This section describes a search for the pressure that brings the band gap of HfSnSO2 (P4/mmm) to 0.50 eV, within a tolerance of 0.01 eV. All runs used PBEsol in VASP. Runs could be performed only at 0, 2, 4 and 6 GPa.

The search begins at 0 GPa, with a result of 0.62 eV. Because the first run was made at an extreme setting and its value came out too high, the search can move in one direction only. With 4 GPa, the result is 0.54 eV. A straight line through the last two runs reaches the target at about 6.0 GPa. The nearest available setting is 6 GPa, which gives 0.50 eV. With this, the target of 0.50 eV is met within the tolerance, and the search is finished after three runs.